To find the strain along [0001] under uniaxial stress that brings the mean nearest-neighbour distance of Zn3CdO4 (P3m1) to 1.999 Å (within 0.001 Å), a series of PBEsol calculations was run in the unnamed code. Runs are available only at 0, +1.5, +3 and +4.5 %.

The first run, at +3 %, gives 1.993 Å. At this stage the value is too low. Given that stretching a crystal usually moves its atoms apart, +4.5 % is the setting to try. It returns 1.999 Å. This lies within tolerance of the target of 1.999 Å, and the search ends after two runs.